For Ca3SbAs (Pmm2), which biaxial strain in the (001) plane brings the mean nearest-neighbour distance to 2.9693 Å, within 0.0020 Å? Each trial is a PET-OMAD-S calculation in UPET. The available settings are -1, 0, +1 and +2 %. There are no runs at any other setting.

We start at −1 %. That gives 2.9443 Å. The value so far is too low. Since stretching a crystal usually moves its atoms apart, the next setting to try is +1 %, on the side that this points to. It gives 2.9698 Å. That is within the tolerance, so the search stops here.